Searching films with (110) faces for a given ionisation energy

Which of 8 films with (110) faces has an ionisation energy of 5.8 eV, within 0.1 eV? We calculate the ionisation energy with PBE+D4 in CP2K 2026.2, one candidate at a time. A relaxation with PBE precedes these calculations and fixes the crystal structures. The table below lists the band gap for every candidate, taken from earlier calculations.

```
candidate	crystal structure	film	band gap (eV)
ZnO(110)	zinc blende	8.2 Å	1.3
ZnHgO2(110)	Cmmm	6.1 Å	0.2
BaSrCl2F2(110)	Imma	6.5 Å	5.0
AlHO2(110)	Pnma	4.1 Å	4.0
AlAs(110)	zinc blende	4.1 Å	2.0
NaC(110)	I4_1/acd	7.2 Å	3.3
CuInS2(110)	I-42d	7.9 Å	0.7
InAs(110)	zinc blende	10.9 Å	0.6
```

For films with (110) faces, previous results indicate that band gap and ionisation energy mostly rise together, so that a larger band gap points to a higher ionisation energy. This serves as a guide in the search. For AlHO2(110), our first candidate, the calculation yields 6.6 eV. We are above the target and move to AlAs(110), whose band gap of 2.0 eV is smaller. This gives 5.8 eV. The crystal therefore satisfies the condition, and the search stops here.